Our target is a strain normal to the plane of 1.787 % for ZnCu2GeSe4 (I-42m), with a tolerance of 0.200 %. The quantity to vary is the biaxial strain in the (001) plane. Calculations are done with PBEsol in CP2K 2026.2. The allowed settings are -2, -1, +1 and +2 %, and no others.

We begin at +2 %. The result is -2.530 %. The value so far is too low. We know that a crystal that is stretched in a plane usually gets thinner across it. This tells us which side to search. The next setting is +1 %, and it gives -1.254 %. From the last two points, a straight line predicts the target at roughly -1.4 %. We choose -1 %, which is closest. The result is 1.245 %. The value moved toward the target without reaching it. So we go further, to -2 %. The result is 2.481 %. The results for -2 % and -1 % lie on either side of 1.787 %. These two settings are neighbours. Neither is within the tolerance. We therefore keep -1 %, whose result is 1.245 %. The target would be reached at about -1.4 % on a straight line between them.